At what biaxial strain in the (0001) plane does the density of InCuO2 (P6_3/mmc) reach 6.384 g/cm³, within 0.010 g/cm³? Calculations with PBEsol in VASP are used to answer this. The available runs are limited to the settings -3, -2, -1 and 0 %.

The search begins at -1 %, which gives 6.468 g/cm³. The last value was too high, and stretching a crystal usually lowers its density. Accordingly, 0 % is tried next and yields 6.380 g/cm³. The result meets the target within the tolerance, and the search stops here, after two runs. Exactly 6.384 g/cm³ would correspond, on interpolation between the runs, to about -0.05 %.